The goal is to find, among 9 crystals of space group Pmn2_1, a crystal whose density of states near the Fermi level is 0.33 states/eV per atom to within 0.01 states/eV per atom. The density of states near the Fermi level was computed with optB86b-vdW in VASP, candidate by candidate. For the geometries, I used structures that had already been relaxed with r2SCAN, a different method. Here are the candidates with their known mean atomic mass:

| candidate | mean atomic mass (u) |
|---|---|
| PdPtSiGe | 100.6 |
| HfNiSi2 | 73.3 |
| CoNiSi2 | 43.4 |
| TiNiSi2 | 40.7 |
| CoPtSiGe | 88.7 |
| NiPdGe2 | 77.6 |
| PtIrSiGe | 122.0 |
| NiPdSi2 | 55.3 |
| ZrNiSi2 | 51.5 |

Looking at earlier results for crystals of space group Pmn2_1, those with a higher mean atomic mass tend to have a lower density of states near the Fermi level. I used that to pick candidates.

The first calculation is for PtIrSiGe. It gives 0.15 states/eV per atom.

That's too low, so next is a crystal with a lower mean atomic mass: CoNiSi2, at 43.4 u. It gives 0.33 states/eV per atom.

This crystal fits 0.33 states/eV per atom, which means the search is over after two runs.